The task is to find, among 11 indium-doped crystals, one whose maximum gap near the Fermi level is 0.49 eV to within 0.09 eV. Each candidate is calculated in turn with PBEsol in the unnamed code.

Before the search, we gather the distance to the site's neighbours of each candidate from earlier calculations into a table.

| candidate | crystal structure | defect | mean distance to neighbours (Å) |
|---|---|---|---|
| Sr2Ti3O8 | C2/m | In-doped, cell of 26 atoms | 2.17 |
| CaSc2O4 | Cmcm | In-doped, cell of 42 atoms | 2.28 |
| Pb2SeS | R-3m | In-doped, cell of 28 atoms | 2.87 |
| MgGeN2 | Pna2_1 | In-doped, cell of 32 atoms | 2.11 |
| MnSiN2 | Pna2_1 | In-doped, cell of 32 atoms | 2.10 |
| MgSnAsP | I2_12_12_1 | In-doped, cell of 40 atoms | 2.61 |
| BiFeO3 | R3c | In-doped, cell of 40 atoms | 2.15 |
| BeAg2SnS4 | I-4 | In-doped, cell of 32 atoms | 2.46 |
| Si3GeSn2N8 | Pm | In-doped, cell of 28 atoms | 2.06 |
| Ge2SeS | – | In-doped, sheet, cell of 32 atoms | 2.76 |
| LiTaO3 | R3c | In-doped, cell of 40 atoms | 2.12 |

Earlier calculations on indium-doped crystals show that the maximum gap near the Fermi level mostly decreases as the distance to the site's neighbours increases. This rule, which we apply only to indium-doped crystals, guides the choice.

The first candidate is In-doped LiTaO3, and its maximum gap near the Fermi level comes out as 3.46 eV. We are above the target, so we move to In-doped Pb2SeS, with a larger distance to the site's neighbours of 2.87 Å. Its result is 0.52 eV. The result fits the target of 0.49 eV, so this is the crystal we wanted. In all, the search took two runs.